Screening crystals that contain lead for a chosen value of the effective hole mass

Using PBE in VASP, we calculate the effective hole mass of 11 crystals that contain lead one at a time until one comes to 0.461 mₑ, within 0.090 mₑ. From earlier calculations, the candidates have these values of minimum direct gap:

| candidate | structure | minimum direct gap (eV) |
|---|---|---|
| La2GePbO6 | I4/m | 2.036 |
| HgPbS2 | P-4m2 | 1.017 |
| SiGePb2C4 | P3m1 | 0.305 |
| Zn5Pb2SeS6 | R3m | 1.095 |
| La2SnPbS6 | I4/m | 1.039 |
| Si2GePbO8 | P3m1 | 1.087 |
| Zr2SnPbO6 | Pmm2 | 1.913 |
| Cs2GePbI6 | P4/mmm | 0.864 |
| Ta2PbO6 | R3 | 3.194 |
| Mg3Pb3Se4S2 | P4mm | 1.062 |
| Nb2PbO6 | R3 | 2.786 |

Earlier results for crystals that contain lead show that those with a larger minimum direct gap mostly have a larger effective hole mass. This guides the choice of the next candidate. We calculate La2GePbO6 first and obtain 0.994 mₑ. That is too high, so next we take a crystal with a smaller minimum direct gap: Zr2SnPbO6, whose minimum direct gap is 1.913 eV. It gives 0.598 mₑ. The value exceeds the target, so we turn to a crystal with a smaller minimum direct gap. For Zn5Pb2SeS6, at 1.095 eV, the result is 0.545 mₑ. With 0.545 mₑ, Zn5Pb2SeS6 meets the target of 0.461 mₑ, after three runs.